To find the strain along [111] under uniaxial stress that brings the mean nearest-neighbour distance of CdS (zinc blende) to 2.5686 Å within 0.0004 Å, a series of PBE calculations was run in VASP. Calculations are, however, available only at -0.75, 0, +0.75 and +1.5 %, so the answer must be drawn from these settings alone.

We begin at +1.5 %, which gives 2.5723 Å.

It is known that stretching a crystal usually moves its atoms apart. As the result obtained so far is too high, the search moves accordingly to +0.75 %, where the value is 2.5705 Å.

A linear estimate from the last two points places the target near -0.04 %, so the next run is at 0 %, the closest setting available. It gives 2.5687 Å.

As this is within the tolerance of the target, the search is complete, having required three runs in all.